## Adjustment of pressure to set the minimum direct gap of RbYS2 (R-3m)

Target: minimum direct gap of RbYS2 (R-3m) equal to 2.730 eV ± 0.005 eV, varying the pressure. Method: PBEsol, run in FLEUR. Runs can be performed at 0, 0.5, 1 and 2 GPa, and at no other setting.

At 0 GPa the calculation yields 2.832 eV. With 0.5 GPa, the next run gives 2.808 eV. This setting was chosen because the first run, made at the outermost available setting, gave a value above the target, which leaves settings on one side only. A straight line through the last two runs reaches the target at about 2.12 GPa. The nearest available setting is 2 GPa, which gives 2.732 eV. At 2 GPa, with 2.732 eV, the target of 2.730 eV is met after three runs.